### Selection from crystals of space group C2/m by maximum zone-centre phonon frequency without LO shift

Which of 10 crystals of space group C2/m has a maximum zone-centre phonon frequency without LO shift of 219.0 cm⁻¹, within 10.0 cm⁻¹? Candidates were calculated one at a time with PET-MAD-S 1.6 in UPET.

The table below lists the bulk modulus of each candidate, taken from earlier calculations.

```
candidate	bulk modulus (GPa)
TaMo5N6	282.3
VWGe4	156.4
Hf3S4	101.3
Ta2I	112.3
Hg8Te4Se3S	56.6
HfTaC2	237.2
W5Se8	92.5
Rb2CaHfSe4	39.9
AlGaSe3	64.2
Pb2SeS	51.9
```

Among crystals of space group C2/m, earlier results had shown that the maximum zone-centre phonon frequency without LO shift was mostly higher where the bulk modulus was higher. The candidates were picked with this in mind.

The first candidate was AlGaSe3, with a maximum zone-centre phonon frequency without LO shift of 330.9 cm⁻¹. The result was too high. Next came Rb2CaHfSe4, with a lower bulk modulus of 39.9 GPa, which gave 223.6 cm⁻¹. This one fell within the tolerance and was taken as the result of the search for 219.0 cm⁻¹.